This record follows a search for the pressure that brings the volume per atom of NaCl (rock salt) to 20.562 Å³, within 0.100 Å³. All runs used r2SCAN in VASP 6.6.1. Keep in mind that runs exist for 0, 2, 4 and 6 GPa only.

A first calculation at 0 GPa yields 21.652 Å³. At this point the result is too high. It is known that pressure lowers the volume per atom. The search therefore continues with 4 GPa, and the value becomes 19.591 Å³.

From a linear estimate based on the last two runs, the target should lie at about 2.1 GPa. Running at 2 GPa, the closest available setting, gives 20.494 Å³. The target is reached at 2 GPa, where the value is 20.494 Å³. That took three runs altogether.